Finding the shear strain between [001] and [110] that gives AlAs (zinc blende) the wanted mean nearest-neighbour distance

Target for AlAs (zinc blende): a mean nearest-neighbour distance of 2.4436 Å, within 0.0008 Å. I change the shear strain between [001] and [110] and calculate each setting with PBEsol in Quantum ESPRESSO 7.5. For this, I am restricted to runs at 0, +1.2, +2.4 and +3.6 %.

First setting tried: +2.4 %. Result: 2.4486 Å. Too high. With a single point I cannot tell the direction, so I tried 0 % as well and got 2.4593 Å. Drawing a straight line through the last two points puts the target near +3.5 %. At +3.6 %, the nearest available, the result is 2.4435 Å. This is within tolerance, so the search ends after three runs.